Task: find the biaxial strain in the (001) plane at which AlNiF5 (Immm) has an in-plane stress of -2.54 GPa ± 0.50 GPa, using PBEsol+U in SIESTA 5.4.2. Runs can be done only at -1.6, -0.8, +0.8 and +1.6 %.

Starting point: +1.6 %, giving 4.30 GPa. So far the result is too high, and more stretching needs more tensile stress. The search therefore moves to -0.8 % and obtains -2.37 GPa. The result is close enough to -2.54 GPa, and the search ends here.